The goal is to find the shear strain between [110] and [001] that gives BaTiO3 (cubic perovskite) a band gap of 1.737 eV, within 0.010 eV. Calculations with LDA in VASP are used for this. The set of possible settings is 0, +1.8, +3.6 and +5.4 %, and no others can be run.

The search begins at 0 %. Here the result is 1.793 eV. A value above the target at the end of the range leaves only one direction open. The run with +1.8 % comes next and gives 1.739 eV. This result is within the tolerance of the target. The search ends here.